How to screen crystals of space group P3m1 for a target minimum direct gap

Using G0W0@PBE in VASP 6.6.1, we will calculate the minimum direct gap of 13 crystals of space group P3m1 one by one until we find one at 2.4 eV, allowing a deviation of 0.2 eV. The structures used here were relaxed beforehand with a different method, r2SCAN.

We already know the mean atomic mass of all candidates. It is listed below.

| candidate | mean atomic mass (u) |
|---|---|
| SiC | 20.0 |
| Zn2CdSe2S | 72.2 |
| Si3Ge | 39.2 |
| Al5BN6 | 19.1 |
| InBN2 | 38.4 |
| AlBN2 | 16.5 |
| BaTiTe3 | 113.6 |
| GeC | 42.3 |
| LaScO3 | 46.4 |
| MgZn2Se2S | 57.5 |
| GaBN2 | 27.1 |
| Al2SbP | 51.7 |
| ScGa2BN4 | 31.4 |

Since earlier results for crystals of space group P3m1 show that a higher mean atomic mass mostly comes with a smaller minimum direct gap, the mean atomic mass gives us a hint about where to look. The first candidate is LaScO3, and its minimum direct gap comes out as 5.6 eV. That is too high, so next is a crystal with a higher mean atomic mass: Zn2CdSe2S, at 72.2 u. It gives 1.9 eV. Using a straight line through the two latest results, the estimate is a mean atomic mass of about 68.7 u. Of the candidates left, MgZn2Se2S (57.5 u) is closest, and its result is 2.7 eV. After three runs, it is time to take stock. The rule behind the search, together with the results we have, places the wanted mean atomic mass between 57.5 u and 72.2 u. No candidate that is still untried lies in that range. Of everything computed, MgZn2Se2S came nearest, at 2.7 eV.